This entry tracks a search for the pressure that brings the lattice parameter a of CaCO3 (R-3c) to 4.960 Å, within 0.002 Å, using PBEsol calculations in VASP. Bear in mind that we can only look at 0, 2, 4 and 6 GPa, since those are the settings for which runs can be done here.

The first run, at 0 GPa, gives 5.007 Å.
The value so far is too high. Since pressure usually shortens the lattice parameters, the next setting to try is 2 GPa, which gives 4.987 Å.
A straight-line estimate through the last two runs lands at about 4.7 GPa. Since 4 GPa is the nearest available setting, that was run next, giving 4.972 Å.
A straight line through the last two runs reaches the target at about 5.6 GPa. The nearest available setting is 6 GPa, which gives 4.960 Å.
The search is finished: the result lies within the tolerance, reached in four runs.